# Si2GeSnO8 (Pm): finding the biaxial strain in the (001) plane that gives the wanted volume per atom

Here the goal is a volume per atom of 9.417 Å³ for Si2GeSnO8 (Pm), within 0.020 Å³, and the setting to vary is biaxial strain in the (001) plane. All runs use rigid-ion Morse in LAMMPS. Settings other than -2, -1, 0, +1 and +2 % could not be run, so only those values are covered.

I began at 0 % and got 9.459 Å³. So far the result is too high, and stretching a crystal usually gives it more volume. That points to -2 %, and running it gave 9.250 Å³. Since -2 % and 0 % bracket the target, I tried -1 %, which lies between them, and got 9.353 Å³. No setting hits the target. The target of 9.417 Å³ lies between the results for -1 % and 0 %, two neighbouring settings, but neither is within tolerance. The closest is 0 % at 9.459 Å³, and a straight line between the two results reaches the target at about -0.4 %.